Calculations with PBEsol in VASP 6.6.1 were made, one candidate at a time, to find which of 13 crystals that contain niobium had a formation energy of -1.31 eV/atom within 0.10 eV/atom. Earlier calculations had already given the volume per atom of every candidate. These values are listed below.

| candidate | structure | volume per atom (Å³) |
|---|---|---|
| TaNb3P4 | C2 | 15.52 |
| HfNbN | P4/nmm | 13.72 |
| Li2TaNbO6 | C2/c | 11.93 |
| NbVWMoO10 | Pmm2 | 13.49 |
| KNbO3 | P4mm | 12.80 |
| Li16TaNbP8O | R3 | 15.69 |
| NbAgRu2 | Heusler | 15.07 |
| TaNbSi2 | Heusler | 15.27 |
| HfNbWC3 | P3m1 | 11.07 |
| K3Ta2NbO9 | P4/mmm | 12.69 |
| Ta5NbMn2S12 | P321 | 15.99 |
| Li2TaNbS6 | R-3 | 18.43 |
| NbAg | R-3m | 17.05 |

Previous results for crystals that contain niobium indicated that the formation energy mostly rose with the volume per atom, those with a larger volume per atom having a higher formation energy. The search followed this. The first candidate was Li16TaNbP8O, with a formation energy of -0.82 eV/atom. Being too high, the result pointed to a smaller volume per atom. TaNbSi2 (15.27 Å³) was calculated next and gave -0.21 eV/atom. With TaNbSi2, the result moved away from the target despite its volume per atom. The rule of thumb did not hold here, and the search went on. Since the value exceeded the target, KNbO3, with its smaller volume per atom of 12.80 Å³, was taken next, giving -2.64 eV/atom. By a straight line through the last two points, the target lay at a volume per atom of about 14.15 Å³. Among the remaining candidates HfNbN was nearest (13.72 Å³) and gave -1.27 eV/atom. This one fell within the tolerance and was taken as the result of the search for -1.31 eV/atom.